The question here is which pressure brings the density of K2CuBiBr6 (Fm-3m) to 4.08 g/cm³, within 0.03 g/cm³. I ran PBE in GPAW 26.7.0 to find it. The available runs cover 0, 1, 2 and 4 GPa and nothing in between.

The run at 2 GPa comes out at 4.36 g/cm³. With the value too high, I used what is known from physics: pressure raises the density. That pointed me to 1 GPa, and the run gave 4.23 g/cm³. A straight line through the last two runs reaches the target at about -0.2 GPa. The nearest setting available is 0 GPa, which gives 4.08 g/cm³. This result meets the target within the tolerance, and three runs were enough.